The question here is at which biaxial strain in the (100) plane the volume per atom of AlGa4InAs2P4 (Cm) reaches 22.25 Å³, within 0.07 Å³. We answer it with calculations using PBEsol in the unnamed code. Calculations are available only at the following settings: -2, -1, 0, +1 and +2 %.

The search begins with a run at 0 %. The result is 21.76 Å³.

Given that the value is too low and that stretching a crystal usually gives it more volume, the appropriate next setting is +2 %. It yields 22.42 Å³.

The target lies between the results at 0 % and +2 %, so the next run is at +1 %, between the two. It gives 22.09 Å³.

No setting reaches the target. The neighbouring settings +1 % and +2 % give results on either side of 22.25 Å³, but neither is within the tolerance. The closer one is +1 %, with 22.09 Å³. A straight line between the two results reaches 22.25 Å³ at about +1.5 %.

The table below lists every run described above, in the order in which it was made.

```
strain (%)  volume per atom (Å³)
0                          21.76
2                          22.42
1                          22.09
```